Target: lattice parameter c of Zn2TeSe (P-4m2) equal to 5.82 Å ± 0.01 Å, varying the share of Se replaced by S. Method: Stillinger-Weber, run in LAMMPS 22 Jul 2025. Runs can be performed at 0, 25, 50, 75 and 100 %, and at no other setting.

The search begins at 25 %, where the value obtained is 5.92 Å. This is too high. A single run does not show the direction of change, so a second run is made at 50 %, giving 5.89 Å.

The last step moved in the right direction but not far enough, so the next run is at 75 %, further on. It gives 5.85 Å. From the last two runs a linear estimate gives about 94 %, so the next run is at 100 %, the nearest setting to it. It returns 5.82 Å. The tolerance is met, and no further runs are needed. The search took four runs.